For Os (hcp), we searched for the biaxial strain in the (0001) plane yielding a volume per atom of 14.014 Å³ within 0.030 Å³, with each run calculated at the r2SCAN level in the unnamed code. Runs can be carried out only at -1.6, -0.8, 0, +0.8 and +1.6 %, with no intermediate settings.

The search starts at −0.8 % with a result of 13.840 Å³. So far the value is too low. It is known that stretching a crystal usually gives it more volume, and the search therefore continues with 0 %, for which we obtain 14.009 Å³. This agrees with the target of 14.014 Å³ within the tolerance, and the search therefore ends here.